We look for the biaxial strain in the (001) plane that brings the mean nearest-neighbour distance of Na2PtH4 (I4/mmm) to 1.8905 Å within 0.0005 Å, calculating with r2SCAN in VASP 6.6.1. The possible settings for a run are limited to -1, 0, +1 and +2 %, so the answer has to be found among these values.

At 0 %, the starting point, the calculation gives 1.8834 Å.

The value so far is too low. Since stretching a crystal usually moves its atoms apart, the next run moves to +2 %, which gives 1.8908 Å.

The deviation from the target is now within the tolerance. The search therefore ends after two runs.

If the runs are interpolated, the setting for exactly 1.8905 Å comes out at roughly +1.92 %.